# Which of the crystals that contain iron has the wanted net spin moment per atom

The task is to pick from 12 crystals that contain iron one whose net spin moment per atom is 0.47 μB, to within 0.06 μB. I run LDA calculations in Quantum ESPRESSO for one candidate after another. The structures used here had already been relaxed with PBEsol.

Earlier calculations give the density of states near the Fermi level of each candidate, as listed below.

\begin{tabular}{lr}
\hline
candidate & DOS within 0.2 eV of the Fermi level (states/eV per atom) \\
\hline
MnFeNi6 (P4/mmm) & 0.81 \\
MnFe3 (R-3m) & 1.25 \\
CrFe3 (R-3m) & 1.16 \\
Fe4Ni (I4/mmm) & 1.28 \\
La2AlFeO6 (Fm-3m) & 0.45 \\
FeCoPd (P3m1) & 1.23 \\
FeCoPt (P3m1) & 1.22 \\
FeCoB2 (Pmn2\_1) & 0.66 \\
VFeAs2 (P-3m1) & 1.00 \\
La2MnFeSi2 (P-4m2) & 1.16 \\
FeNiAsBr (P3m1) & 1.21 \\
Fe2CoNi (P4/mmm) & 1.13 \\
\hline
\end{tabular}

In earlier results for crystals that contain iron, the net spin moment per atom is mostly larger when the density of states near the Fermi level is higher. This tells me which candidate to try.

My first choice is La2MnFeSi2, which gives 0.26 μB. To bring the value up I need a higher density of states near the Fermi level, so I calculate FeCoPd (1.23 states/eV per atom) and find 1.54 μB. Too high. I move to a lower density of states near the Fermi level and choose FeNiAsBr (1.21 states/eV per atom), which gives 0.48 μB. This is the crystal I was looking for, found after three runs.